Target: a volume per atom of 19.510 Å³ ± 0.020 Å³ for ZnS (zinc blende). Runs with r2SCAN+D3(BJ) in VASP vary the biaxial strain in the (001) plane until the target is met. Runs are possible only at 0, +0.8, +1.6 and +2.4 %.

The first try uses 0 % and yields 19.271 Å³. With the value too low, the search turns to +0.8 %, because stretching a crystal usually gives it more volume. The run gives 19.384 Å³. The linear estimate from the last two runs is about +1.69 %. We run at +1.6 %, the closest available setting, and get 19.501 Å³. The result is close enough to the target of 19.510 Å³. The search stops here.